# The biaxial strain in the (0001) plane at which Li2TaOsO6 (R3) reaches the maximum atomic spin moment I was after

My question here is simple: what biaxial strain in the (0001) plane brings the maximum atomic spin moment of Li2TaOsO6 (R3) to 1.840 μB, give or take 0.005 μB? To find out, I ran PBE calculations in VASP. The settings available to me were limited to -2.4, -1.2, 0, +1.2 and +2.4 %.

I started at 0 % and got 1.805 μB.
Too low, but a single run does not show which way the value moves. A second run at +1.2 % gives 1.779 μB.
Drawing a straight line through the last two results, I expect the target near −1.6 %. I ran the closest available setting, −1.2 %, and got 1.827 μB.
By a straight line through the last two points, the target should lie around −1.9 %. At −2.4 %, the nearest setting, the result is 1.842 μB.
That is close enough to the target of 1.840 μB, so the search ends after four runs.

I have gathered all of these runs in the table that follows, listed in the order I ran them.

```
strain (%)  max. spin moment of an atom (μB)
0                                      1.805
1.2                                    1.779
−1.2                                   1.827
−2.4                                   1.842
```